Search among crystals that contain lanthanum for a given formation energy

The 14 candidates are crystals that contain lanthanum, and the aim is a formation energy of −3.469 eV/atom within 0.100 eV/atom. Calculations use PBEsol in the unnamed code, one candidate per run.

Values of volume per atom from earlier calculations are given for each candidate in the table below.

| candidate | volume per atom (Å³) |
|---|---|
| La2AlGaO6 (R-3) | 11.237 |
| LaCl3 (P6_3/m) | 25.837 |
| LiLaO2 (P6_3/mmc) | 17.501 |
| La3PTe2 (I4/mmm) | 30.644 |
| LaTiGe2 (Cmcm) | 21.006 |
| LaPrZn6Si4 (P6/mmm) | 17.267 |
| La3Si2N3O4 (I-4m2) | 11.649 |
| La2YO2 (I4/mmm) | 27.993 |
| Ba2LaSbO6 (R-3) | 15.899 |
| La2Al2I (P6_3/mmc) | 28.392 |
| La3Ge2N3O4 (I-4m2) | 12.521 |
| LaYAl2O6 (R32) | 10.462 |
| Li2La2GaIn11 (Fmm2) | 23.747 |
| LaSc3O6 (P3m1) | 12.115 |

Previous results for crystals that contain lanthanum indicate that a larger volume per atom mostly comes with a higher formation energy. Candidates were chosen with this in mind.

La2AlGaO6 is calculated first. Its formation energy comes out as −3.082 eV/atom. Above target, so the next candidate has a smaller volume per atom: LaYAl2O6 at 10.462 Å³, giving −3.385 eV/atom. With this, a crystal matching the target of −3.469 eV/atom is identified. The search ends here.